Which of the crystals that contain cadmium reaches the wanted band gap

Which of 11 crystals that contain cadmium has a band gap of 0.456 eV, within 0.080 eV? The band gap is calculated with mTASK in VASP, one candidate at a time. The structures come from an earlier relaxation with r2SCAN. The candidates and their known mean atomic masses are as follows.

| candidate | structure | mean atomic mass (u) |
|---|---|---|
| CdCu2SnSe3S | Cm | 78.40 |
| ZnCd5O6 | P31m | 60.29 |
| Zn5CdSe2S4 | P3m1 | 60.46 |
| CdSiP2 | P-4m2 | 50.61 |
| CdO | wurtzite | 64.20 |
| Cd3HgS4 | P3m1 | 83.26 |
| Cd2HgC3N6 | C2/m | 45.46 |
| CdGeAs2 | I-42d | 83.72 |
| Cd3HgS4 | Pm-3m | 83.26 |
| CdCu2SnSeS3 | Cm | 66.67 |
| CdPbP2 | P-4m2 | 95.39 |

The search relies on a trend seen in earlier results for crystals that contain cadmium. Those with a higher mean atomic mass mostly have a smaller band gap. The first calculation, for Cd2HgC3N6, gives 1.933 eV. Too high. The search moves to a higher mean atomic mass and takes CdO (64.20 u). Its result is 1.096 eV. By a linear estimate from the last two results, the target lies near a mean atomic mass of 78.53 u. The closest candidate left is CdCu2SnSe3S (78.40 u). It gives 0.471 eV. The target of 0.456 eV is met by CdCu2SnSe3S, at 0.471 eV. That took three runs.